**The electron affinity of single layers that contain selenium: a search for a set value**

We search among 9 single layers that contain selenium for one with an electron affinity of 3.68 eV. A difference of 0.06 eV is allowed. Each candidate is calculated in turn with rSCAN in VASP 6.6.1. The crystal structures were relaxed beforehand with PBEsol.

We already have the band gap for all candidates from earlier calculations. They are listed below.

```
candidate  band gap (eV)
Zr3Se2S4            0.99
As2Se3              1.64
GaIn2Se3            2.11
Hf3Se2S4            1.14
PtSnSe4             1.05
ZrTiSe4             0.00
GaSe                2.42
WMoSe4              1.66
WMo2Se2S4           1.85
```

For single layers that contain selenium, earlier results link band gap and electron affinity. Where the band gap is larger, the electron affinity is mostly smaller. This helps us pick candidates.

The first candidate is WMo2Se2S4. Its electron affinity comes out as 4.00 eV.

This lies above the target. So we move to a larger band gap. GaIn2Se3 has 2.11 eV and gives 4.05 eV.

This goes against our guide. The result for GaIn2Se3 is further from the target. Clearly the band gap does not decide everything. The search goes on. Since the result lies above the target, the next candidate should have a larger band gap. The choice is GaSe (2.42 eV), giving 3.71 eV.

This crystal meets the target of 3.68 eV. The search ends after three runs.